There are 12 films that contain tin to choose from, and the one wanted has a surface energy of 1.03 J/m², to within 0.04 J/m². Its surface energy is found by calculations with r2SCAN in VASP 6.6.1, done for one candidate after another. For each candidate, the mean nearest-neighbour distance has been calculated before, and the values are given in the table below.

```
candidate          crystal structure    film  mean nearest-neighbour distance (Å)
SnPbTe2(110)                  P4/mmm  12.7 Å                                2.996
CuAgSn(001)                   I4/mmm   6.3 Å                                2.687
ZnSnSb2(110)                   I-42d   4.4 Å                                2.667
GeSn2N4(010)                  P2_1/m   6.6 Å                                1.883
Rb2SnCl6(111)                  Fm-3m  17.5 Å                                2.689
Cs2SnCl6(111)                  Fm-3m  17.9 Å                                2.724
CuAg2Sn(100)                    Pmmn   9.2 Å                                2.793
AuSn(110)                  CsCl type   7.4 Å                                2.992
LiMgPdSn(110)                  F-43m   6.8 Å                                2.711
SnPb4Se3S2(11-20)               R-3m   8.5 Å                                2.758
SnO2(001)                      Fd-3m  11.2 Å                                2.076
Rb2SnBr6(111)                  Fm-3m  12.3 Å                                2.856
```

Earlier results for films that contain tin show that those with a larger mean nearest-neighbour distance mostly have a lower value of the surface energy. This was used to guide the choice of candidates.

The search starts with SnPbTe2(110), which gives 0.17 J/m².

Since the result is below the target, a crystal with a smaller mean nearest-neighbour distance is chosen next. This is ZnSnSb2(110), whose mean nearest-neighbour distance is 2.667 Å, and it gives 0.46 J/m².

A straight line through the two latest results points to a mean nearest-neighbour distance near 2.020 Å. The remaining candidate closest to this is SnO2(001) (2.076 Å). The calculation yields 1.05 J/m².

This matches the target of 1.03 J/m² within the tolerance, so the search among the crystals ends here.